**Biaxial strain in the (100) plane needed to reach a target band gap for RuAs2 (Pnnm)**

For RuAs2 (Pnnm), runs with PBE in FLEUR MaX-R8.1 search for the biaxial strain in the (100) plane that brings the band gap to 0.36 eV, within 0.01 eV. All crystal structures had been relaxed with PBEsol before these calculations. Runs are possible only at -2.25, -1.5, -0.75 and 0 %.

At 0 %, the first run gives 0.46 eV. With the first run at a limit of the range and its value too high, the remaining choices all lie on one side. The run at -0.75 % yields 0.44 eV. Since the last step fell short, the next run goes further, to -2.25 %, and gives 0.28 eV. By a linear estimate, the target lies at about -1.50 %. Running at the nearest setting, -1.5 %, yields 0.36 eV. This falls within the tolerance, so the search for 0.36 eV ends with four runs.